### Target volume per atom within crystals of space group R3m

We want a crystal with a volume per atom of 10.7 Å³, within 0.9 Å³, from a list of 11 crystals of space group R3m. Method: AM05, program: SIESTA, one candidate per run.

We already have the mean atomic mass for all candidates, listed here:

| candidate | mean atomic mass (u) |
|---|---|
| GaAuTeSe | 118.3 |
| Ca3LaTa3O12 | 52.3 |
| GaInAsP | 72.6 |
| ZnPb3Te3Se | 143.6 |
| ZnCdO2 | 52.4 |
| PbTiO3 | 60.6 |
| Sr3LaTa3O12 | 59.8 |
| SnPbBiP | 141.5 |
| Ba3LaTa3O12 | 67.7 |
| GaInP2 | 61.6 |
| MgSiN2 | 20.1 |

Earlier results for crystals of space group R3m show that those with a higher mean atomic mass mostly have a larger volume per atom, which helps pick the next candidate. Starting with PbTiO3: 12.4 Å³. Since the value exceeds the target, the next candidate is ZnCdO2, whose mean atomic mass is lower at 52.4 u. Its result is 14.0 Å³. That went the wrong way for ZnCdO2. Mean atomic mass clearly isn't the whole story, but the search goes on. Since the value exceeds the target, the next candidate is Ca3LaTa3O12, whose mean atomic mass is lower at 52.3 u. Its result is 12.6 Å³. Too high, so we chose MgSiN2, with a lower mean atomic mass of 20.1 u. It gives 11.0 Å³. That matches 10.7 Å³ within the tolerance, so this is our crystal.